### A search over the strain along [111] under uniaxial stress for a target volume per atom of Cs2SnI6 (Fm-3m)

For Cs2SnI6 (Fm-3m), I determine with PBE calculations in VASP the strain along [111] under uniaxial stress at which the volume per atom comes to 48.203 Å³ within 0.030 Å³. For this question I was limited to -2.25, -1.5, -0.75 and 0 %.

The initial run at 0 % gives a value of 48.570 Å³. At this point my result was too high. It is known that stretching a crystal usually gives it more volume, so the next setting I chose was −0.75 %, and it yielded 48.380 Å³. A straight line through the last two runs reaches the target at about −1.45 %. The nearest available setting is −1.5 %, which gives 48.208 Å³. The run at −1.5 % gives 48.208 Å³ and thus meets the target. In total, I needed three runs.